# Which of the films that contain tin has the wanted electron affinity?

Out of 10 films that contain tin, which one has an electron affinity of 5.8 eV (within 0.1 eV)? To find out, we calculated the electron affinity for the candidates one after the other, using PBEsol in Quantum ESPRESSO.

The table below lists the mean nearest-neighbour distance of each candidate, taken from earlier calculations.

| candidate | crystal structure | film | mean nearest-neighbour distance (Å) |
|---|---|---|---|
| SnSiO4(010) | – | 9 Å, O at the surface | 1.787 |
| ZnSnO3(0001) | R-3 | 18.7 Å | 2.003 |
| SnO2(100) | rutile | 9.5 Å | 2.041 |
| Sn3PbO8(010) | Cmmm | 10.3 Å | 2.047 |
| Cd2SnO4(010) | Pbam | 5.0 Å | 2.090 |
| SnTe(001) | rock salt | 15.7 Å | 3.024 |
| Sn2TeS(010) | Cm | 4.3 Å | 2.698 |
| SnS(010) | Pnma | 6.0 Å | 2.502 |
| MgSnN2(11-20) | R3m | 6.8 Å | 2.011 |
| Ba2Sn(010) | Pnma | 11.1 Å | 3.423 |

To pick candidates, we used a trend from earlier results for films that contain tin. There, a larger mean nearest-neighbour distance mostly comes with a smaller electron affinity.

The first candidate is SnS(010), and its electron affinity comes out as 4.3 eV.

The value is below the target, so we picked MgSnN2(11-20), which has a smaller mean nearest-neighbour distance (2.011 Å). Its result is 4.7 eV.

The result is too low. SnSiO4(010), with a mean nearest-neighbour distance of 1.787 Å, is a candidate with a smaller mean nearest-neighbour distance, and it gives 5.8 eV.

This matches 5.8 eV within the tolerance, so the search is over.